The goal is the biaxial strain in the (110) plane at which CoPt3 (Cu3Au type) has a volume per atom of 13.77 Å³, to within 0.03 Å³. Each run uses AM05 in VASP. The available settings are -1, 0, +1 and +2 %. No others can be computed.

We start at 0 % and get 13.92 Å³.
The value so far is too high. Since stretching a crystal usually gives it more volume, the next setting is -1 %. It gives 13.77 Å³.
This is within the tolerance. The search ends.